**Locating a desired ionisation energy among films with (100) faces**

Calculations with PBE in VASP, performed for one candidate at a time, were used to find which of 11 films with (100) faces has an ionisation energy of 5.023 eV, within 0.090 eV. Earlier calculations provide the mean nearest-neighbour distance for every candidate, as given below.

| candidate | crystal structure | film | mean nearest-neighbour distance (Å) |
|---|---|---|---|
| AlGa2As2N(100) | I-4m2 | 3.8 Å | 2.17 |
| LaNbSi2O8(100) | I-4m2 | 10.4 Å | 1.74 |
| KMgSb(100) | P4/nmm | 14.5 Å | 3.11 |
| Si2SnC3(100) | Imm2 | 6.5 Å | 1.87 |
| Ga2In3As4P(100) | Imm2 | 4.2 Å | 2.50 |
| Si2CN4(100) | Aea2 | 13.8 Å | 1.49 |
| PdP2(100) | C2/c | 5.9 Å | 2.24 |
| Sc2GeTe3Se(100) | Imm2 | 8.7 Å | 2.71 |
| InAuAsCl(100) | Pmn2_1 | 6.1 Å | 2.46 |
| In3Sb2P(100) | I-4m2 | 6.8 Å | 2.73 |
| ZnSnO3(100) | C2/m | 10.4 Å | 2.01 |

Earlier results for films with (100) faces show that those with a larger mean nearest-neighbour distance mostly have a lower ionisation energy, and this trend guided the choice of candidates.

The first candidate, Sc2GeTe3Se(100), gives an ionisation energy of 4.669 eV. Being too low, the value calls for a smaller mean nearest-neighbour distance. For Ga2In3As4P(100), with 2.50 Å, the result is 5.081 eV. No other candidates were needed, because this crystal meets the target of 5.023 eV within the tolerance.